The target is a formation energy of -0.71 eV/atom, with a tolerance of 0.09 eV/atom, and the candidates are 10 crystals that contain hafnium. Their formation energy is calculated one by one with r2SCAN in the unnamed code. Earlier calculations provide the mean nearest-neighbour distance of each candidate, and the table below summarises them.

```
candidate   structure  mean nearest-neighbour distance (Å)
Hf2CN          P4/mmm                               2.2913
HfCuN2           P3m1                               2.0117
ZrHf3Ti2N6       C2/m                               2.2011
HfCuN2       I4_1/amd                               2.1279
Sr2HfRuO6      P4/mmm                               2.1572
Hf2NbMoN4       I-4m2                               2.2049
Hf3SnO8        P4/mmm                               2.1915
HfTaAlC         P-6m2                               2.3862
HfCo6Ge6       P6/mmm                               2.4274
HfTi2NbSi4       Pmmm                               2.6196
```

Among crystals that contain hafnium, earlier results show that those with a larger mean nearest-neighbour distance mostly also have a higher formation energy. This trend guided the choice of candidates.

As a starting point, Hf3SnO8 is calculated, giving a formation energy of -3.18 eV/atom. As this is below the target, the next candidate is HfTi2NbSi4, whose mean nearest-neighbour distance of 2.6196 Å is larger. Its calculation yields -0.45 eV/atom. The value exceeds the target, and the search therefore moves to a smaller mean nearest-neighbour distance. For HfCo6Ge6, with a mean nearest-neighbour distance of 2.4274 Å, the result is -0.17 eV/atom. The result for HfCo6Ge6 moved away from the target, contrary to the rule of thumb, which shows that the mean nearest-neighbour distance is not the only factor. The search nevertheless continues. Since the result lies above the target, the next candidate should have a smaller mean nearest-neighbour distance. This is Hf2CN, with 2.2913 Å, and its calculation gives -1.58 eV/atom. A linear estimate from the two most recent results places the target near a mean nearest-neighbour distance of 2.3753 Å. Among the crystals left, HfTaAlC, with 2.3862 Å, is closest and yields -0.72 eV/atom. Since this lies within the tolerance, the crystal in question is the one sought, and the search stops after five runs.